Matching a target estimated Vickers hardness among crystals that contain carbon

The aim was to find which of 8 crystals that contain carbon had an estimated Vickers hardness of 20.2 GPa, within 0.7 GPa. The estimated Vickers hardness was calculated with MACE-MPA-0 in MACE 0.3.16, one candidate at a time. Values of the formation energy, taken from earlier calculations, were available for all candidates and are listed below.

| candidate | structure | formation energy (eV/atom) |
|---|---|---|
| Si5SnC6 | R3 | −0.05 |
| Si4GeC5 | I-4 | −0.14 |
| SiC | zinc blende | −0.28 |
| SiC | wurtzite | −0.27 |
| GeC | wurtzite | 0.38 |
| Si5C | C2/m | 0.22 |
| Si4SnC5 | I-4 | −0.03 |
| Ge3Sn2C | P3m1 | 0.38 |

Earlier results for crystals that contain carbon had shown that those with a higher formation energy mostly had a lower estimated Vickers hardness. This guided the choice of candidates.

1. The first candidate, SiC (wurtzite), gave an estimated Vickers hardness of 24.4 GPa.
2. This was too high, so a crystal with a higher formation energy came next: Si4GeC5, with −0.14 eV/atom. It gave 22.7 GPa.
3. The result exceeded the target, and Si5SnC6, whose formation energy was −0.05 eV/atom, was chosen for its higher formation energy. It gave 20.2 GPa.

This was the crystal that had been looked for, and the search ended.